Among 12 crystals that contain oxygen, one with a volume per atom of 9.41 Å³ within 0.40 Å³ is the goal. We compute the volume per atom candidate by candidate with PBEsol in VASP. Each candidate's mean atomic mass is known in advance, as the following table shows.

```
candidate          structure  mean atomic mass (u)
Na3Ag3I2O2             P-4m2                  67.8
LaNi3B4O12               R32                  27.5
CdHgO2                  P3m1                  86.2
Zr3HfO8                 C2/c                  48.3
BaWO4                 I4_1/a                  64.2
Zr2HfO6                   C2                  50.8
SiPbO3      cubic perovskite                  56.7
RhO2                I4_1/amd                  45.0
Na2BiPO6                 R-3                  38.2
ZrTiPb2O6               Imm2                  64.9
MnCoCu2O4              I-4m2                  38.1
Sr3Zr2SnO9            P4/mmm                  47.2
```

Among crystals that contain oxygen, a higher mean atomic mass mostly goes with a larger volume per atom, as earlier results show. The search uses this to pick candidates.

The search starts with Zr3HfO8, whose volume per atom comes out at 11.02 Å³. Since the value is too high, the search moves to RhO2, whose mean atomic mass is lower at 45.0 u. Its result is 11.69 Å³. Contrary to the rule of thumb, RhO2 takes the result further from the target. The mean atomic mass evidently does not decide everything, and we continue. Since the value is too high, the search moves to MnCoCu2O4, whose mean atomic mass is lower at 38.1 u. Its result is 9.36 Å³. This crystal fits the target of 9.41 Å³, and the search concludes after three runs in total.